Which biaxial strain in the (10-10) plane gives Y2ScInO6 (R3) the mean nearest-neighbour distance we want

At what biaxial strain in the (10-10) plane does Y2ScInO6 (R3) reach a mean nearest-neighbour distance of 2.102 Å, to within 0.001 Å? I run PBEsol calculations in VASP to answer that. I can run the calculations at -3, -2, -1 and 0 % and at no other settings.

The first result, at 0 %, is 2.123 Å. So far the value comes out too high. I choose -2 % next because stretching a crystal usually moves its atoms apart, and it gives 2.106 Å. That is the right direction, but not yet far enough. At -3 %, further on, I get 2.099 Å. Although 2.102 Å falls between the results for the neighbouring settings -3 % and -2 %, neither of them comes within the tolerance, so the search ends without a match. Of the two, -3 % comes closest with 2.099 Å, and interpolating linearly between them puts the target near -2.6 %.